# Adjustment of the share of Mg replaced by Zn to reach a chosen maximum zone-centre vibration frequency for Mg4SiSnO8 (F-43m)

The aim here is to find the share of Mg replaced by Zn at which Mg4SiSnO8 (F-43m) has a maximum zone-centre vibration frequency of 813 cm⁻¹, within 1 cm⁻¹, using r2SCAN+D3(BJ)-ATM calculations in the unnamed plane-wave code. The workflow supports runs at the following settings only: 0, 25, 50, 75 and 100 %.

At 100 %, the initial run yields 784 cm⁻¹. With the first run at the limit of the range giving too low a value, the remaining settings all lie on one side of it. Of these, 75 % is taken next. The result is 791 cm⁻¹. Still short of the target, although the direction was correct. A run further on, at 50 %, returns 798 cm⁻¹.

The last step went the right way but not far enough, so the next run is at 25 %. It gives 806 cm⁻¹. A straight line through the last two runs reaches the target at about 3 %. The nearest available setting is 0 %, which gives 813 cm⁻¹. The run at 0 % gives 813 cm⁻¹, which is close enough to 813 cm⁻¹. In total, five runs were needed.

Each run discussed in this section appears in the table below, listed in the order in which it was made.

```
share replaced (%)  max. vibration at Γ (cm⁻¹)
100                                        784
75                                         791
50                                         798
25                                         806
0                                          813
```